Determination of the pressure at which YbZnS2 (R-3m) attains a given change in volume per atom

At what pressure does the change in volume per atom of YbZnS2 (R-3m) come to −2.350 %? A result within 0.300 % is accepted, and each run is made with PBE in VASP. Calculations can be carried out at the following settings only: 2, 4, 6 and 8 GPa.

The search is begun at 6 GPa, where −6.791 % is found. As the result lies too low and one run gives no direction, a second calculation is carried out at 8 GPa. It yields −8.592 %. From a linear estimate based on the last two results, the target should be reached near 1.1 GPa. The run is therefore made at 2 GPa, the closest setting available, and −2.521 % is obtained. This is within the tolerance, and the search is ended.

In the table that follows, the runs are reproduced in the sequence in which they were carried out.

```json
[
  {"pressure (GPa)": 6, "change in volume (%)": -6.791},
  {"pressure (GPa)": 8, "change in volume (%)": -8.592},
  {"pressure (GPa)": 2, "change in volume (%)": -2.521}
]
```